Setting pressure for a target lattice parameter c in Ta2WMoS8 (P3m1)

Which pressure gives Ta2WMoS8 (P3m1) a lattice parameter c of 23.438 Å? The tolerance is 0.040 Å. Runs with PBE+D3(BJ) in VASP settle this. The permitted settings are 0, 1, 2 and 3 GPa. Runs at other settings are not possible.

Starting at 0 GPa gives a value of 24.052 Å. The result up to now is too high. The relevant fact is that pressure usually shortens the lattice parameters. This points toward 1 GPa. At 1 GPa the value is 23.757 Å. The last two runs define a straight line. It meets the target at about 2.1 GPa. At 2 GPa, the nearest setting, the value is 23.530 Å. The last step fell short. Going on to 3 GPa gives 23.336 Å. The results for 2 GPa and 3 GPa straddle 23.438 Å. The two settings are neighbours, so no setting lies between them. Neither result is close enough. The closest setting is 2 GPa, with a value of 23.530 Å. The target would be reached at about 2.5 GPa on a straight line.